Finding a given effective hole mass among crystals of four elements

Which of 12 crystals of four elements has an effective hole mass of 1.41 mₑ, within 0.06 mₑ? I calculated the effective hole mass for one candidate at a time, using PBE in VASP.

The minimum direct gap for each candidate, from earlier calculations:

| candidate | minimum direct gap (eV) |
|---|---|
| CaAl4PbSe8 (P422) | 2.65 |
| Zr4Co4BiSb3 (P-43m) | 1.17 |
| Sc2AlInN4 (I-4m2) | 1.57 |
| LuAl2BiO6 (R3) | 3.07 |
| ScAlGaN3 (I4mm) | 0.85 |
| Zn2Pb2TeS3 (P3m1) | 1.29 |
| Cs2HfWCl6 (P-3m1) | 0.63 |
| TiTl2CdTe4 (I-42m) | 1.06 |
| TaAlSi2O8 (I-4m2) | 4.24 |
| Ba3CaNb2O9 (P6_3/mmc) | 3.22 |
| CsInTeSe (Fmmm) | 1.52 |
| YSc2In2N5 (R-3m) | 1.83 |

In earlier results for crystals of four elements, the effective hole mass was mostly larger where the minimum direct gap was larger. I took this as the guide for the search.

1. The first candidate is TiTl2CdTe4, with an effective hole mass of 0.60 mₑ.
2. Below the target. LuAl2BiO6 has a larger minimum direct gap, 3.07 eV, and gives 1.61 mₑ.
3. A straight line through the last two results puts the target at a minimum direct gap of about 2.67 eV. Of those left, CaAl4PbSe8 comes nearest (2.65 eV), and it gives 1.08 mₑ.

After three runs, I have stopped the search with nothing found. The results and the search rule put the minimum direct gap of the wanted crystal between 2.65 eV and 3.07 eV, with 1.41 mₑ as the aim, but no candidate left untried lies in that interval. The closest was LuAl2BiO6, with 1.61 mₑ.